Using PET-OMat-S in UPET, we determined the biaxial strain in the (001) plane required for the maximum zone-centre phonon frequency without LO shift of LuH2 (fluorite) to equal 1190 cm⁻¹ within 2 cm⁻¹. Runs are available at -3, -2, -1 and 0 % and at no other settings.

The first run was performed at 0 % and gave 1185 cm⁻¹.

An extreme setting was used for the first run, and its value fell short of the target. The remaining candidates therefore all lay to one side of it. Moving to -1 % gave 1196 cm⁻¹. Although the target of 1190 cm⁻¹ is bracketed by the results for -1 % and 0 %, two neighbouring settings, neither lies within the tolerance, so the search stops without a match. The closest result is 1185 cm⁻¹, obtained with 0 %. Interpolating linearly, the target would be reached at roughly -0.5 %.